Calculations with GFN1-xTB in tblite are used to find the share of S replaced by Se at which the band gap of PtS2 (single layer) comes to 1.323 eV, allowing a deviation of 0.020 eV. It should be understood that results can be obtained solely at 0, 25, 50, 75 and 100 %.

At 50 %, the starting point, the result is 1.085 eV.
The value falls short of the target. One run alone does not indicate the direction of change, so a further run follows at 100 %, giving 1.007 eV.
Moving in the opposite direction, the next run is made at 25 %. It gives 1.313 eV.
The run at 25 %, giving 1.313 eV, satisfies the target of 1.323 eV. In all, three runs were made.